The pressure giving a maximum zone-centre phonon frequency without LO shift of 466 cm⁻¹ ± 3 cm⁻¹ for ZrC (rock salt) is sought. Runs are made with LDA in Quantum ESPRESSO. Only the settings 0, 5, 10, 15 and 20 GPa are available for calculation.

Run 1, at 10 GPa: 482 cm⁻¹. Too high, but one run does not show which way to go. At 5 GPa, 466 cm⁻¹ is obtained. This is within the tolerance, and the search ends.